Here are 12 crystals that contain tin. We want one whose density comes to 6.926 g/cm³, within 0.200 g/cm³. Candidates are calculated one after another with MACE-MPA-0 in MACE. Before any calculation, the mean atomic mass of every candidate is at hand:

\begin{tabular}{lr}
\hline
candidate & mean atomic mass (u) \\
\hline
Si4Ge7Sn (Cm) & 61.6 \\
Cd4SnTeS4 (R3m) & 82.4 \\
ZnCdSnO4 (Pmc2\_1) & 51.5 \\
HfNbSnPbO6 (F-43m) & 69.3 \\
Ca2FeSnO6 (P4/mmm) & 35.1 \\
Si8GeSn (R3m) & 41.6 \\
GeSnO4 (P2\_1) & 42.6 \\
HfNbSn2O6 (Fm-3m) & 60.5 \\
Cu3Sn (P6\_3/mmc) & 77.3 \\
SnPb2Se2S (I4mm) & 120.5 \\
Sn6SeS5 (P-3m1) & 79.3 \\
CuAuPtSn (F-43m) & 143.6 \\
\hline
\end{tabular}

Earlier results for crystals that contain tin show a pattern. Those with a higher mean atomic mass mostly have a higher density. That helps steer the search.

The search opens with HfNbSnPbO6. Its density is 8.194 g/cm³. This is above the target. A candidate with a lower mean atomic mass should help, and ZnCdSnO4 has one, at 51.5 u. Its result is 6.821 g/cm³. This crystal is the one the search was looking for.